Using r2SCAN in VASP, the biaxial strain in the (001) plane was adjusted from run to run to bring the minimum direct gap of Si3GeO8 (C2) to 5.57 eV, within 0.01 eV. The available settings are limited to -1, 0, +1 and +2 %.

At +1 %, the starting point, the result is 5.52 eV. The result is under the target, but one run alone gives no direction. At -1 %, the value is 5.57 eV. The value is accepted, being within the tolerance, and the search ends.